Among 8 crystals of space group P3m1, one is sought whose minimum direct gap equals 0.551 eV within 0.060 eV. Each candidate is calculated in turn with optPBE-vdW in VASP.

Earlier calculations give the mean nearest-neighbour distance of each candidate, as listed in the following table.

\begin{tabular}{lr}
\hline
candidate & mean nearest-neighbour distance (Å) \\
\hline
AlB2N3 & 1.602 \\
ZnS & 2.367 \\
ScGe2SbTe5 & 2.963 \\
MgZnTe2 & 2.727 \\
Mg2ZnCdO4 & 2.017 \\
ZnCdTe2 & 2.742 \\
ScGe2BiTe5 & 2.983 \\
ZnBeTe2 & 2.529 \\
\hline
\end{tabular}

In earlier results for crystals of space group P3m1, those with a larger mean nearest-neighbour distance mostly had a smaller minimum direct gap. The search relies on this trend when choosing candidates.

For the first candidate, AlB2N3, the calculated minimum direct gap is 4.406 eV.

Because the last result is too high, the search moves to a crystal with a larger mean nearest-neighbour distance, namely ScGe2SbTe5 (2.963 Å). The result is 0.502 eV.

That result is within the tolerance, so this is the crystal that was sought.